Exercise: setting the volume per atom of Li5AgSO2 (P4/mmm) by changing the strain along [100] under uniaxial stress

We want to know at which strain along [100] under uniaxial stress the volume per atom of Li5AgSO2 (P4/mmm) comes to 12.828 Å³, allowing 0.010 Å³ either way. PBEsol calculations in VASP will tell us. The available runs cover -1.5, -0.75, 0, +0.75 and +1.5 %, and no other settings.

At 0 %, the first calculation gives 12.899 Å³. The current value is too high. We know that stretching a crystal usually gives it more volume. That points to -0.75 % as the next setting, and it gives 12.835 Å³. This is within the tolerance, so the search ends here.